Here is a search problem. For ZrHfO4 (Pmmn), at which strain along [001] under uniaxial stress does the volume per atom come to 11.47 Å³ within 0.01 Å³? The runs use PET-OMat-S in UPET. Keep in mind that results can be obtained for -0.8, 0, +0.8 and +1.6 % only, so those are the settings we can check.

Run one is at 0 % and yields 11.40 Å³. So far the result is too low. Here it helps that stretching a crystal usually gives it more volume. Following that, we move to +1.6 %, which gives 11.55 Å³. From the last two results, a straight line suggests about +0.75 %. So we try +0.8 %, the nearest available setting. The result is 11.47 Å³. The result falls within the tolerance, so the search is finished after three runs.